Screening crystals of four elements for a target value of mean nearest-neighbour distance

The task is to find one of 12 crystals of four elements whose mean nearest-neighbour distance is 1.939 Å, within 0.020 Å. The mean nearest-neighbour distance is obtained from calculations with MACE-MPA-0 in MACE, made for a single candidate at a time.

Each candidate's mean atomic mass is known beforehand, as the following table shows.

| candidate | structure | mean atomic mass (u) |
|---|---|---|
| NaLiAl2O4 | C222_1 | 18.49 |
| ZrTi5C2N2 | C2 | 38.26 |
| Zr2HfSnO8 | Pmm2 | 50.64 |
| MgZnCd2Te4 | Cm | 103.11 |
| Al4CoPtIr2 | Cmmm | 93.30 |
| ZrNb3Al2C2 | P3m1 | 55.99 |
| BaSrZr2O6 | Fm-3m | 50.34 |
| NaLi3Cu4O4 | Imm2 | 30.17 |
| YAl4Ga3N8 | Cm | 32.38 |
| Hf2TiNbO8 | Pmmm | 52.15 |
| AlGa5Sb3As3 | P3m1 | 80.47 |
| TaNbAg2O6 | C2 | 58.56 |

For crystals of four elements, earlier results suggest a simple guide: a higher mean atomic mass usually comes with a larger mean nearest-neighbour distance. The choice of candidates follows this rule.

A first calculation, for TaNbAg2O6, gives 2.014 Å.

This is too high, so a crystal with a lower mean atomic mass comes next: Hf2TiNbO8, whose mean atomic mass is 52.15 u. It gives 2.047 Å.

The result for Hf2TiNbO8 has moved away from the target, against the rule of thumb, so the mean atomic mass cannot be all that counts. The search nevertheless goes on. Being too high, this points towards a lower mean atomic mass. The candidate ZrTi5C2N2, with a mean atomic mass of 38.26 u, gives 2.117 Å.

That ZrTi5C2N2 moves the result away from the target runs against the rule of thumb and indicates that more than the mean atomic mass is involved. The search continues from here. To bring the result down, a crystal with a lower mean atomic mass is chosen, namely NaLiAl2O4 at 18.49 u, and it yields 1.868 Å.

On a linear estimate from the last two results, the target corresponds to a mean atomic mass of roughly 24.13 u. The closest remaining candidate is NaLi3Cu4O4, at 30.17 u, which yields 1.931 Å.

This is the crystal that was sought, and the search ends here.